Finding the biaxial strain in the (0001) plane that gives Al3In2P5 (R3m) its target density

The question for Al3In2P5 (R3m) is at which biaxial strain in the (0001) plane its density reaches 3.538 g/cm³, within 0.010 g/cm³. We are answering it with PET-MAD-S 1.6 calculations in UPET. Runs are only possible at -2, -1, 0, +1 and +2 %.

Starting from 0 %, we get 3.429 g/cm³. So far the result is too low. Since stretching a crystal usually lowers its density, we moved to -2 % next, and that gave 3.532 g/cm³. This is close enough to the target of 3.538 g/cm³, and we stop after two runs.